Tuning the density of states near the Fermi level of ZnNiSn2 (P-3m1) by changing the thickness of a film with (10-10) faces

For ZnNiSn2 (P-3m1), we looked for the thickness of a film with (10-10) faces at which the density of states near the Fermi level was 0.464 states/eV per atom, give or take 0.006 states/eV per atom. We ran PBE in Quantum ESPRESSO at one setting after another. We could only run calculations at 3.7, 7.3, 11 and 14.7 Å, so we limited the search to these settings.

At 3.7 Å, the first calculation gave 0.738 states/eV per atom. We had started at one end of the range, and the result there was already too high. Because no setting lay further out on that side, the search could only continue in the other direction. The next run used 7.3 Å and returned 0.666 states/eV per atom. That step was in the right direction but too short, so we continued to 14.7 Å. It gave 0.467 states/eV per atom. This was within the tolerance, so the search stopped here.